**Which strain along [001] under uniaxial stress yields the wanted median optical transition energy in Mg2PN3 (Cmc2_1)**

The goal is the strain along [001] under uniaxial stress at which Mg2PN3 (Cmc2_1) has a median optical transition energy of 9.247 eV, to within 0.006 eV. Each run uses N12 in VASP. The choice of setting is limited to -0.75, 0, +0.75 and +1.5 %.

The first run, at +1.5 %, gives 9.137 eV.

The result is too low, and the first run sat at the edge of the range. So only one direction is left. Running 0 % gives 9.216 eV.

The linear estimate from the last two runs is about -0.59 %. We take -0.75 %, the nearest available, and obtain 9.250 eV.

This meets the target, 9.247 eV, within the tolerance. The search took three runs.